The aim is to find the strain along [0001] under uniaxial stress at which TaNbN2 (P-6) has a density of 11.080 g/cm³, to within 0.009 g/cm³. Each trial setting is calculated with PBEsol using VASP. Runs are available at 0, +1, +2 and +3 % and at no other settings.

The first run, at 0 %, gives 11.141 g/cm³. The value obtained so far is too high. Since stretching a crystal usually lowers its density, the next run uses +1 %, which gives 11.081 g/cm³. With this result inside the tolerance, we stop after two runs.